### Search among films with (11-20) faces for a chosen surface energy

The aim is to find, among 10 films with (11-20) faces, a crystal whose surface energy is 0.580 J/m² to within 0.050 J/m². The surface energy was computed with SevenNet-l3i5+D3(BJ) in SevenNet, one candidate at a time. Below, the candidates are listed together with their mean nearest-neighbour distance from earlier calculations.

| candidate | crystal structure | film | mean nearest-neighbour distance (Å) |
|---|---|---|---|
| KBiS2(11-20) | R-3m | 12.3 Å | 2.76 |
| ZnSiN2(11-20) | R3m | 6.1 Å | 1.76 |
| ZnCd2Te3(11-20) | P3m1 | 9.2 Å | 2.70 |
| MgZnSe2(11-20) | R3m | 8.2 Å | 2.45 |
| CuScO2(11-20) | P6_3/mmc | 6.4 Å | 1.88 |
| BeCdHgTe3(11-20) | P3m1 | 8.9 Å | 2.60 |
| Li2TaNbO6(11-20) | R-3 | 5.2 Å | 1.89 |
| KSrCO3F(11-20) | P-6m2 | 7.8 Å | 1.83 |
| InGaZnO4(11-20) | R3m | 8.3 Å | 1.96 |
| MgSiO3(11-20) | R3c | 9.7 Å | 1.74 |

Among films with (11-20) faces, a larger mean nearest-neighbour distance mostly goes with a lower surface energy, according to earlier results. This guides which candidate to try next. The search begins with CuScO2(11-20). Its surface energy is 1.255 J/m². The value lies above the target. A crystal with a larger mean nearest-neighbour distance is therefore next: MgZnSe2(11-20), whose mean nearest-neighbour distance is 2.45 Å. It gives 0.615 J/m². This crystal satisfies the target of 0.580 J/m², which ends the search.